### Finding the biaxial strain in the (001) plane that sets the in-plane stress of In2CdSe4 (I-42m)

Target: an in-plane stress of −1.43 GPa for In2CdSe4 (I-42m), within 0.10 GPa. Setting: biaxial strain in the (001) plane. Method: PBEsol in CP2K. Calculations are available only at -2.4, -1.2, +1.2 and +2.4 %.

A first run at −1.2 % yields −0.68 GPa.
So far the value is too high. The next setting is −2.4 %, chosen because more stretching needs more tensile stress. It gives −1.45 GPa.
The result lies within the tolerance. The search ends after two runs.